# Screening point defects in crystals that contain antimony by defect formation energy

We searched 12 point defects in crystals that contain antimony for a defect formation energy of 2.135 eV within 0.100 eV, running MACE-MPA-0+D3(BJ) in MACE on one candidate at a time.

From earlier calculations, the candidates had the following values of maximum shift of a host atom:

\begin{tabular}{lrrr}
\hline
candidate & crystal structure & defect & max. shift of a host atom (Å) \\
\hline
Ca6SbAsN2 & Fm-3m & Ca interstitial, cell of 31 atoms & 1.2 \\
In2BiSb & R3m & Sb-on-Bi antisite, +0.8\% biaxial strain in the (0001) plane, cell of 28 atoms & 0.1 \\
Al3In2SbAs4 & R3m & As vacancy (site 3 of 4), cell of 29 atoms & 0.5 \\
Al2InSb3 & P3m1 & Al vacancy (site 2 of 2), cell of 23 atoms & 0.3 \\
Al2GaInSb4 & Pmm2 & H interstitial, cell of 33 atoms & 0.5 \\
B2SbP & P3m1 & P interstitial, cell of 37 atoms & 0.7 \\
AlIn3SbP3 & R3m & P-on-Al antisite, cell of 32 atoms & 0.3 \\
In6SbAsP4 & C222 & In vacancy (next to 1 As, 2 P and 1 Sb), cell of 23 atoms & 2.2 \\
In3SbAs2 & P3m1 & As vacancy (site 1 of 2), cell of 23 atoms & 1.3 \\
Al4SbAs3 & P-43m & Sb vacancy, cell of 31 atoms & 0.6 \\
BaSb2O6 & P-31m & H interstitial, cell of 28 atoms & 0.3 \\
Sb2SeSI2 & Pmn2\_1 & Sb-on-S antisite, cell of 24 atoms & 0.2 \\
\hline
\end{tabular}

For point defects in crystals that contain antimony, a larger maximum shift of a host atom had mostly come with a higher defect formation energy in earlier results, so the search followed that trend. The search began with the H interstitial in BaSb2O6, at -0.141 eV. To bring the value up, we picked the As vacancy in In3SbAs2, with a larger maximum shift of a host atom of 1.3 Å, and obtained 1.444 eV. The value fell short of the target, so we moved to a larger maximum shift of a host atom and took the In vacancy in In6SbAsP4 (2.2 Å), which gave 2.073 eV. This was the crystal the search had been looking for, found after three runs.